Which of 8 crystals that contain sodium has a Fermi velocity of 10.63 ×10⁵ m/s, within 0.20 ×10⁵ m/s? To find out, the Fermi velocity is calculated with PBEsol in GPAW, one candidate at a time.

The table shows the mean nearest-neighbour distance for every candidate, taken from earlier calculations.

\begin{tabular}{lr}
\hline
candidate & mean nearest-neighbour distance (Å) \\
\hline
Na2AuSn (F-43m) & 3.008 \\
Na3Au (Fm-3m) & 3.134 \\
NaGe2 (CdI2 type) & 2.688 \\
Na2HgSn (F-43m) & 3.119 \\
NaTaP2 (R-3m) & 2.609 \\
NaZn2 (P6/mmm) & 2.747 \\
NaHg (CsCl type) & 3.163 \\
NaS (CsCl type) & 2.897 \\
\hline
\end{tabular}

Among crystals that contain sodium, a larger mean nearest-neighbour distance has mostly gone with a higher Fermi velocity in earlier results, and the search uses this to pick candidates.

1. The search starts with NaS, whose Fermi velocity turns out to be 5.19 ×10⁵ m/s.
2. The result lies below the target. We move to a crystal with a larger mean nearest-neighbour distance, NaHg (3.163 Å), and get 10.70 ×10⁵ m/s.

This crystal meets the target, and the search stops here.